We have 17 crystals of three elements and want one whose maximum zone-centre phonon frequency without LO shift is 199.1 cm⁻¹, give or take 40.0 cm⁻¹. The maximum zone-centre phonon frequency without LO shift is calculated with VASP 6.6.1 at the PBEsol level, one crystal at a time.

The following table gives the mean atomic mass of each candidate. These values are already known.

```
candidate            mean atomic mass (u)
SrAlGa (P-6m2)                       61.4
ZrMoN2 (P-3m1)                       53.8
LaAl2Ag (P4/nmm)                     75.2
Ga3As2N (I-4m2)                      62.2
BaPd2Sb2 (P4/mmm)                   118.7
Sc5AlN6 (R32)                        28.0
Nb2Al3Pt (P6_3/mmc)                  77.0
Sn2PbTe3 (P-3m1)                    137.9
Ni2CuSi (Heusler)                    52.3
BaSrO2 (P-6m2)                       64.2
NbTlO4 (Cmmm)                        60.2
Mg4GeBr4 (P-43m)                     54.4
HgPbTe2 (R-3m)                      165.7
SrCu2Ge2 (I4/mmm)                    72.0
TiC3O8 (Cmmm)                        17.7
LiYSe2 (R-3m)                        63.4
SnSiO4 (P2_1)                        35.1
```

For crystals of three elements, earlier results suggest that the maximum zone-centre phonon frequency without LO shift is mostly lower where the mean atomic mass is higher. This is our guide in choosing the next candidate.

1. First, Ga3As2N: the calculation gives 434.6 cm⁻¹.
2. Too high. Following the rule of thumb, we move to a higher mean atomic mass and try Nb2Al3Pt (77.0 u), which gives 534.9 cm⁻¹.
3. Against the rule of thumb, Nb2Al3Pt takes us further from the target. This shows that mean atomic mass is not the only thing that matters, but we continue. We are above the target, so we go to BaPd2Sb2, whose mean atomic mass is higher at 118.7 u. This gives 189.1 cm⁻¹.

That falls within the tolerance, so the search among the crystals is complete.